The aim here is to find the strain along [1-100] under uniaxial stress at which the minimum direct gap of GaP (wurtzite) reaches 2.29 eV, to within 0.01 eV. This was done with calculations using TASK in GPAW. Before these calculations, the structures were relaxed using a different method, PBEsol. For this part of the report, the only settings that could be modelled were 0, +0.5, +1 and +1.5 %.

A first run was made at 0 %, and the result is 2.35 eV. The first run used the setting at one end of the available range, and the value it gave was too high. This meant that only the settings on one side of it were left to try, so the next run used +0.5 %, which gave 2.29 eV. This is within the tolerance, so the search ended here.